For Si3Ge (P3m1), we look for the strain along [0001] under uniaxial stress at which the volume per atom equals 20.471 Å³ within 0.009 Å³. Each run uses PET-OMAD-S in UPET. The calculations cover only the settings -1.5, -1, -0.5 and 0 %.

The first run, at 0 %, gives 20.593 Å³.

The value so far is too high. Since stretching a crystal usually gives it more volume, the next run moves to −1 %, which gives 20.476 Å³.

Here the result reaches the target of 20.471 Å³ within the tolerance, and the search ends.